At which share of Ca replaced by Pb does CaTe (rock salt) have a Debye temperature of 218.28 K, within 5.00 K? To find out, we run PET-OMAD-S calculations in UPET at several settings. Here the available settings are 0, 25, 50, 75 and 100 %, and results exist for no others.

The search opens with a run at 75 %, which gives 174.99 K. This is too low, and with a single run it is not clear which way to go, so a second run is made at 50 %. It gives 191.21 K. A linear estimate based on the last two runs gives about 8 %. The nearest possible setting, 0 %, yields 251.51 K. On a straight line through the last two points, the target lies at about 28 %. The closest setting we can use is 25 %, and there the result is 214.98 K. That is close enough to the target, and the search is complete after four runs.